This search looked for the biaxial strain in the (001) plane that gave CeCuAgGe2 (I-4m2) a mean nearest-neighbour distance of 2.6674 Å, within 0.0007 Å. The mean nearest-neighbour distance was calculated with PET-OMat-S, using UPET. Calculations could be done only for the settings -1, -0.5, 0, +0.5 and +1 %, and no values between or beyond these were available.

The first run, at 0 %, gave 2.6605 Å.

At this point the value was too low. From physics, stretching a crystal usually moves its atoms apart. Following this, +0.5 % was run next and gave 2.6639 Å.

A linear estimate based on the last two runs gave about +1.01 %. The run at the nearest available setting, +1 %, gave 2.6676 Å.

This result was close enough to the target of 2.6674 Å, and the search was stopped after three runs.